Calculations with LDA (VWN) in FLEUR MaX-R8.1 are used to find the strain along [010] under uniaxial stress that brings the Fermi velocity of HgSnTeSe (Pmm2) to 6.54 ×10⁵ m/s within 0.03 ×10⁵ m/s. The geometries were taken from an earlier relaxation with r2SCAN. Only the following settings can be evaluated: 0, +1.5, +3 and +4.5 %.

At 0 %, the initial run gives 6.62 ×10⁵ m/s. The opening run was placed at the end of the range and returned a value above the target. This leaves candidate settings on one side only. The run at +1.5 % follows and yields 6.49 ×10⁵ m/s. The target of 6.54 ×10⁵ m/s lies between the results for the neighbouring settings 0 % and +1.5 %, but neither result is within the tolerance. The closest is +1.5 %, with 6.49 ×10⁵ m/s. A straight line between the two results reaches the target at about +0.9 %.